Here the goal is a density of 6.180 g/cm³ for TaNbO5 (P2_1/m), within 0.020 g/cm³, and the setting to vary is pressure. All runs use PBEsol in the unnamed code. Runs were only possible at 0, 4, 8 and 16 GPa, so the answer is limited to those points.

The first run, at 8 GPa, gives 6.304 g/cm³. So far the result is too high, and pressure raises the density. That points to 0 GPa, and running it gave 6.071 g/cm³.

Linearly, the last two runs point to about 3.7 GPa. I used 4 GPa, the nearest setting, and got 6.193 g/cm³. Close enough: the result is within tolerance, and three runs were needed in total.